To find the pressure that brings the density of InNi2Sb (Immm) to 9.60 g/cm³ (tolerance 0.03 g/cm³), we ran a series of PET-OMat-S calculations in UPET. Only the settings 0, 2, 4, 6 and 8 GPa are accessible in the present set of runs.

A first calculation at 4 GPa results in 9.33 g/cm³. At this stage the result was too low. It is known that pressure raises the density, so 8 GPa was chosen next, giving 9.61 g/cm³.

Since this result is within the tolerance, no further runs were needed. In total, the search took two runs. A value of exactly 9.60 g/cm³ corresponds, by interpolation, to roughly 7.86 GPa.